**The pressure at which SO2 (Aea2) reaches a given effective electron mass**

At which pressure does the effective electron mass of SO2 (Aea2) reach 1.48 mₑ, within 0.06 mₑ? Calculations with HSE12s in VASP 6.6.1 answer this. The structures come from an earlier relaxation with HSE06+D3. The choice of setting is limited to 0, 1.5, 3 and 6 GPa.

First run: 0 GPa. Result: 2.68 mₑ. The first run sat at an end of the range. Its value was too high. So only the settings on one side are left. We try 1.5 GPa next and get 2.07 mₑ. A linear estimate from the last two runs gives about 3.0 GPa. The closest setting we can use is 3 GPa. The result is 1.80 mₑ. Draw a straight line through the last two results. It meets the target near 4.8 GPa. So the next run is at 6 GPa, which gives 1.51 mₑ. The value lies within the tolerance, so we stop.